A distance to the site's neighbours of 2.7374 Å, within 0.0007 Å, is targeted for MoSeS (R3m) by varying the share of Se replaced by Sb. All runs were made in MACE 0.3.16 with MACE-MPA-0+D3(BJ). It should be kept in mind that calculations are possible at 0, 8.33, 14.29 and 25 % and at no other settings.

A first calculation was made at 25 %, giving 2.7398 Å. A result that is too high at the edge of the range leaves only one direction open. Accordingly, 14.29 % was chosen next, giving 2.7387 Å.

The linear estimate based on the last two points is about 1.6 %. Since 0 % is the nearest setting that can be used, it was run next and yields 2.5276 Å. The target lies between the results at 0 % and 14.29 %, so 8.33 % is tried next. It gives 2.7370 Å. That lies within the tolerance, and no further runs were needed.

A summary of all runs, in the order of execution, is given here.

```
share replaced (%)	mean distance to neighbours (Å)
25	2.7398
14.29	2.7387
0	2.5276
8.33	2.7370
```